Crystals of space group Cm that contain lead: locating a crystal with a prescribed density

To identify a crystal with a density of 6.078 g/cm³ (tolerance 0.200 g/cm³) among 12 crystals of space group Cm that contain lead, PET-MAD-S 1.6 calculations were run in UPET for one candidate at a time. The table below lists the mean atomic mass, known in advance for each candidate.

\begin{tabular}{lr}
\hline
candidate & mean atomic mass (u) \\
\hline
Si4Ge3Pb3 & 95.2 \\
Ge5Pb3 & 123.1 \\
AuHgPbSb2 & 169.7 \\
Ge7Pb3 & 113.0 \\
Au4Pb2SbP3 & 141.7 \\
AuHgPbP2 & 133.3 \\
Zn3Cd2PbSe6 & 91.8 \\
Sn2Pb3Te4Se & 144.8 \\
CdHgPbTe2Se & 142.4 \\
Pb6Te3SeS2 & 147.4 \\
AuHgPbAs2 & 150.9 \\
Si3Pb2 & 99.7 \\
\hline
\end{tabular}

Candidates were selected using the trend found earlier for crystals of space group Cm that contain lead: a higher mean atomic mass mostly came with a higher density.

1. The search began with Ge7Pb3, which gave 6.689 g/cm³.
2. The result was too high, so a crystal with a lower mean atomic mass was chosen next: Si3Pb2, with a mean atomic mass of 99.7 u. It gave 5.960 g/cm³.

This value agreed with the target of 6.078 g/cm³ within the tolerance, and the crystal was taken as the one sought.